Calculations with r2SCAN+D3(BJ) in GPAW are used to identify which of 11 crystals that contain copper has a formation energy of -1.0067 eV/atom, within 0.0400 eV/atom. The candidates are treated one at a time.

Prior to the search, the mean atomic mass of each candidate is known. These values are given below.

```
candidate           mean atomic mass (u)
CuS (rock salt)                    47.80
CuSe (zinc blende)                 71.26
CuSnH12N2O6 (P-1)                  14.47
CuSiH12N2O6 (P-1)                  10.35
CuGeH12N2O6 (P-1)                  12.38
InCuBr4 (C2/m)                     83.00
CuI (rock salt)                    95.22
Cu2GeSnO6 (Pmm2)                   41.44
CuSe (wurtzite)                    71.26
CuSbP2Se6 (C2)                     72.11
CuPbH12N2O6 (P-1)                  18.49
```

Earlier results for crystals that contain copper show that those with a higher mean atomic mass mostly have a higher formation energy. This guides the choice of candidates.

For CuSe (zinc blende), the first candidate, the calculated formation energy is -0.1507 eV/atom. The result lies above the target. Moving to a lower mean atomic mass, the next candidate is CuSiH12N2O6, at 10.35 u, and it gives -1.0271 eV/atom. Having reached the target after two runs, the search ends with this crystal.